Calculations with r2SCAN in VASP serve to establish the biaxial strain in the (0001) plane at which LaYBr3Cl3 (P-6) attains an effective electron mass of 2.479 mₑ, within 0.010 mₑ. The crystal structures had been relaxed beforehand with PBE. The available runs are restricted to the settings 0, +0.75, +1.5 and +2.25 %.

A first calculation at +2.25 % gives 2.330 mₑ.

Because the initial run was made at the extreme setting and its value was too low, the search could continue in one direction only. At +0.75 % the value is 2.473 mₑ. This lies within the tolerance, and the search is complete after two runs.